Calculations with PBE in CP2K are used to find the pressure at which the Fermi velocity of AlCuPt (I4mm) equals 8.14 ×10⁵ m/s to within 0.01 ×10⁵ m/s. Structural relaxation had already been done with PBEsol, and the calculations use those structures. Only the settings 0, 3, 6 and 9 GPa were available for the runs.

At 0 GPa, the first run yields 8.29 ×10⁵ m/s. A value that is too high at an end of the range leaves just one direction to go. So the search moves to 6 GPa. This run gives 8.14 ×10⁵ m/s. Here the tolerance is met, and the search stops after two runs in total.